An electron affinity of 3.7 eV, within 0.1 eV, is wanted from one of 9 films that contain zinc. Calculations with PBEsol+D3 in SIESTA 5.4.2 test the candidates one after another. All crystal structures had been relaxed with PBE before these calculations. We already know the band gaps from earlier calculations. They are:

```
candidate          crystal structure    film  band gap (eV)
MgZn4SeS4(11-20)                 R3m   3.9 Å          3.412
Mg2ZnCdO4(11-20)                P3m1   5.1 Å          1.576
MgZn3Se2S2(11-20)               P3m1   6.0 Å          2.695
Zn3CdO4(11-20)                  P3m1   5.0 Å          1.457
MgZnO2(11-20)                   P3m1   8.2 Å          2.125
ZnCdO2(11-20)                    R3m   6.9 Å          1.025
Zn2CdO3(11-20)                  P3m1  10.1 Å          0.854
ZnS(10-10)                    P6_3mc  16.7 Å          2.006
ZnO(10-10)                  wurtzite  11.4 Å          1.083
```

Earlier results on films that contain zinc show band gap and electron affinity moving in opposite directions in most cases. So a larger band gap points to a smaller electron affinity. The first candidate is MgZnO2(11-20). Its electron affinity comes out as 3.4 eV. This lies below the target. We move to a smaller band gap and pick Mg2ZnCdO4(11-20) (1.576 eV). It gives 3.7 eV. So this crystal is the one. The search took two runs.